The task is to determine the biaxial strain in the (0001) plane at which the strain normal to the plane of BN (P-6m2) reaches 0.45 %, within 0.06 %. This is addressed by calculations with GFN1-xTB in tblite 0.8.0. Only the following settings can be evaluated: -3, -1.5, +1.5 and +3 %.

The first run, at -1.5 %, gives 0.28 %. The value so far is too low. Since a crystal that is stretched in a plane usually gets thinner across it, the next run uses -3 %, which gives 0.47 %. This meets the tolerance, and the search is complete after two runs.